Among 14 crystals of space group Pm that contain oxygen, I look for a transverse speed of sound of 2.18 km/s within 0.08 km/s. Each candidate is calculated in turn with MACE-MPA-0+D3(BJ) in MACE.

For guidance, the table below gives the known mean atomic mass of each candidate.

```
candidate       mean atomic mass (u)
Mg2ZnCdO4                       36.3
MgZn2Sn3O6                      50.6
HfSiGeSnO8                      43.8
Li6AsPO8                        17.2
Mg2Zn5CdO8                      38.5
MgGa2In2CdO8                    45.3
ZnCdBi4O12                      67.0
Mg2Zn3Cd3O8                     44.4
SiGe2SnO8                       35.0
Hf2GeSnO8                       56.4
Cs3RbAs4O8                      57.0
Mg3Zn4CdO8                      35.9
Ba2SeSO6                        48.2
Mg2Zn4GaIn3O12                  41.7
```

I guide the selection by a trend seen in earlier results for crystals of space group Pm that contain oxygen: a higher mean atomic mass mostly comes with a lower transverse speed of sound.

A first calculation for SiGe2SnO8 yields 4.70 km/s. The value lies above the target, so I select ZnCdBi4O12, with a higher mean atomic mass of 67.0 u. I find 2.23 km/s. ZnCdBi4O12 reaches the target with 2.23 km/s, after two runs in total.